At what share of O replaced by N does the gap between filled and empty levels of In2Si2O7 (C2/m) reach 3.106 eV, to within 0.100 eV? We answer this with calculations using LDA in GPAW 26.7.0. We are restricted to the settings 0, 4.76, 7.14 and 14.29 %, and no other runs can be performed.

At 4.76 %, the starting point, the result is 0.321 eV. We are below the target and do not yet know the direction to move in, so we calculate at 7.14 % as well and get 0.279 eV.

Since the value moved away from the target, we go to 0 % on the other side instead and find 3.121 eV. That is close enough to 3.106 eV to meet the tolerance, and the search is therefore finished.